We search 8 crystals that contain indium for a band gap of 3.5 eV, allowing 0.1 eV either way. One candidate at a time, the band gap is calculated with vdW-DF3-opt1 in Quantum ESPRESSO. The crystal structures had been relaxed beforehand with r2SCAN. For every candidate, the mean atomic mass is known in advance and listed below.

```
candidate	structure	mean atomic mass (u)
Al2In2SbP3	Amm2	62
Al2In2BiP3	Amm2	73
GaInBiAs	Pmm2	117
GaInBiAs	P-4m2	117
NbInO4	C2/m	45
InAlSb2	Pmn2_1	96
In2BiAs	P-4m2	128
InAlN2	Pmn2_1	42
```

Earlier results show that, for crystals that contain indium, the band gap is mostly smaller where the mean atomic mass is higher. This is the rule we use to pick candidates.

Our first calculation is for In2BiAs, with a result of 0.0 eV.

Too low. The next candidate should have a lower mean atomic mass, so we pick NbInO4, with 45 u, and get 3.5 eV.

So this crystal is the one we were searching for, and we can stop here.